For NiPtSi2 (Pmn2_1), we look for the strain along [100] under uniaxial stress that gives a density of 9.517 g/cm³ within 0.004 g/cm³. The density is calculated with PBEsol, using VASP 6.6.1. Only the following settings can be used in a run: -1.2, 0, +1.2 and +2.4 %.

The first run, at +1.2 %, gives 9.544 g/cm³. The next run uses +2.4 % and gives 9.515 g/cm³. This choice follows from two facts: the value so far is too high, and stretching a crystal usually lowers its density. The result meets the target of 9.517 g/cm³ within the tolerance. The search stops here. Exactly 9.517 g/cm³ would lie at about +2.32 %, by interpolation between the runs.